Screening of crystals that contain selenium for a target elastic constant C11

For 11 crystals that contain selenium, the elastic constant C11 is computed one by one with PET-MAD-S 1.6+D3(BJ) using UPET 0.3.1, until a value of 76.1 GPa within 2.0 GPa is found.

In the following table, the formation energy known from earlier calculations is shown for each candidate.

| candidate | formation energy (eV/atom) |
|---|---|
| ZnCd4Te4Se (I-4m2) | -0.5769 |
| Hf2Se3S (P3m1) | -1.6346 |
| Cu2AgPSe4 (I-42m) | -0.1835 |
| GaTlTeSe (P-6m2) | -0.3563 |
| GaInSe2 (R3m) | -0.6514 |
| ZnSnPbSe4 (I-4) | -0.4814 |
| In4SeS3 (P3m1) | -0.7372 |
| Al8Se7S (P3m1) | -0.8368 |
| Hf3TiSe4S4 (P3m1) | -1.6417 |
| InSbSe3 (R3m) | -0.4915 |
| ZnHgSeS (R3m) | -0.5474 |

For crystals that contain selenium, a lower elastic constant C11 has mostly been found together with a higher formation energy in earlier results, and candidates are chosen on this basis.

For ZnHgSeS, the first candidate, an elastic constant C11 of 81.7 GPa is calculated. As the value lies above the target, ZnSnPbSe4 is selected, having a higher formation energy of -0.4814 eV/atom. It gives 40.4 GPa. The value falls short of the target. Next, InSbSe3 is chosen for its lower formation energy (-0.4915 eV/atom), and 77.1 GPa is obtained. The target, 76.1 GPa, is met by this crystal, which is therefore the one sought.